At which biaxial strain in the (001) plane does Al2Ga2SiO8 (C2/m) have a mean nearest-neighbour distance of 1.8273 Å, within 0.0004 Å? The calculations below, done with PBE in VASP, answer this. The available settings for runs are -1.6, -0.8, 0, +0.8 and +1.6 %, and no others.

The first run, at 0 %, gives 1.8316 Å. The value so far is too high. Since stretching a crystal usually moves its atoms apart, the next run was −1.6 %, which gave 1.8265 Å. The target lies between the results at −1.6 % and 0 %, so the next run is at −0.8 %, between them. It gives 1.8287 Å. The search ends without a setting inside the tolerance. −1.6 % and −0.8 % are neighbours, and 1.8273 Å falls between their results, yet both miss it. −1.6 % comes closest with 1.8265 Å. Interpolating linearly between the two gives about −1.31 % for 1.8273 Å.